Which of the crystals that contain germanium has the wanted minimum direct gap?

Among 13 crystals that contain germanium, one with a minimum direct gap of 4.27 eV, within 0.10 eV, is wanted. The calculations are done with PW91 in ABINIT 10.8.3, candidate by candidate. For the structure relaxation, PBEsol was used, which is not the method behind the values shown here. Before the search begins, the mean atomic mass is known for every candidate. The table lists these values.

| candidate | structure | mean atomic mass (u) |
|---|---|---|
| Si5GeN8 | Pm | 23.22 |
| Si3Ge3N8 | R3 | 29.59 |
| Hf5GeN8 | Pm | 76.94 |
| SiGe | zinc blende | 50.36 |
| SiGe3 | P6_3mc | 61.49 |
| SiGeO4 | F-43m | 27.45 |
| Au2GeO2 | C2/c | 99.71 |
| CsTlGe2Cl6 | P4/mmm | 69.53 |
| SiGeO4 | Cmmm | 27.45 |
| CsRbGe2Cl6 | P4/mmm | 57.63 |
| Ag2GeO2 | C2/c | 64.07 |
| ZrGeO4 | I-4m2 | 37.98 |
| Ge2SnO6 | C222 | 40.00 |

We can narrow the search with a trend seen in earlier results for crystals that contain germanium: those with a higher mean atomic mass mostly have a smaller minimum direct gap. The first candidate is SiGe3, with a minimum direct gap of 0.21 eV. That is too low. Moving to a lower mean atomic mass, we take Si5GeN8, whose mean atomic mass is 23.22 u. Its result is 4.25 eV. Since this is close enough to 4.27 eV, we have found the crystal and stop here after two runs.